Out of 11 films with (010) faces, which one has an ionisation energy of 4.77 eV, to within 0.08 eV? I calculated the candidates one by one with PBE+D3 in GPAW 26.7.0. For the structures themselves, a relaxation with PBEsol was done first, and these calculations start from it. From earlier calculations, the band gap of each candidate is already known:

| candidate | crystal structure | film | band gap (eV) |
|---|---|---|---|
| Ga3InSbAs3(010) | Cm | 10.4 Å | 0.69 |
| AlHO2(010) | Pnma | 7.1 Å | 3.96 |
| GaInN2(010) | Pmc2_1 | 5.8 Å | 0.97 |
| AlGaInSb3(010) | Cm | 13.3 Å | 0.70 |
| Al3Ga2As3P2(010) | Cm | 5.9 Å | 0.33 |
| Li2AlGaO4(010) | C2/m | 7.1 Å | 2.67 |
| BiSbTe2Se(010) | Cm | 4.2 Å | 1.18 |
| AlGaPN(010) | Cm | 7.0 Å | 1.04 |
| Cd3TeSeS(010) | Cm | 8.7 Å | 1.53 |
| Ga5AsP4(010) | Cm | 7.8 Å | 1.17 |
| GeTe2O6(010) | P2_1/c | 13.8 Å | 2.43 |

To choose the next candidate, it helps that for films with (010) faces a larger band gap has mostly gone with a higher ionisation energy in earlier results.

The first candidate, GaInN2(010), gives 5.20 eV. The value is above the target. A crystal with a smaller band gap is needed, so I took Ga3InSbAs3(010) (band gap of 0.69 eV), and it gives 4.82 eV. This crystal matches the target within tolerance, which ends the search.